Matching a target band gap within crystals that contain arsenic

Target: a band gap of 0.74 eV, within 0.08 eV. Candidates: 13 crystals that contain arsenic. Each is calculated in turn with HSE06 in VASP. The crystal structures had been relaxed with r2SCAN before these calculations.

The table lists the known mean atomic mass of each candidate.

| candidate | mean atomic mass (u) |
|---|---|
| GaAl3As4 (Pm) | 56 |
| Ga4Sb2AsP (P-42m) | 79 |
| Mg3As2 (P4_2/nmc) | 45 |
| Nb2AsP (Cc) | 73 |
| In6SbAs3P2 (Cm) | 91 |
| ZrRhAs (half-Heusler) | 90 |
| TaAs2 (C2/m) | 110 |
| Ga5InAs6 (P3m1) | 76 |
| Zn2Si2As3P (C2) | 55 |
| B2AsN (P-4m2) | 28 |
| Ag3AsO3 (R3c) | 64 |
| CuAsTe2 (R-3m) | 98 |
| In3As2N (Imm2) | 85 |

For crystals that contain arsenic, earlier results link the mean atomic mass to the band gap. A higher mean atomic mass mostly means a smaller band gap. Candidates are chosen accordingly.

Run 1: Ga5InAs6. Result: 0.89 eV.

Too high. The next pick is Ga4Sb2AsP, whose mean atomic mass is higher, at 79 u. It gives 0.76 eV.

Its value meets the target of 0.74 eV within the tolerance. The search stops with this crystal.